Finding the pressure that gives GaIn4As5 (R3m) the mean nearest-neighbour distance we want

Here we're looking for the pressure that gives GaIn4As5 (R3m) a mean nearest-neighbour distance of 2.5278 Å, within 0.0030 Å. The calculations are done with PBEsol in VASP. The runs are limited to 0, 1, 2 and 4 GPa, with nothing in between.

At 1 GPa, the result is 2.5652 Å.
The value so far is too high, and we know that pressure usually brings the atoms closer together. That points us to 2 GPa, which gives 2.5523 Å.
A linear estimate based on the last two runs says about 3.9 GPa. The nearest setting we have is 4 GPa, giving 2.5290 Å.
This is close enough to 2.5278 Å, within the tolerance, so the search is done after three runs.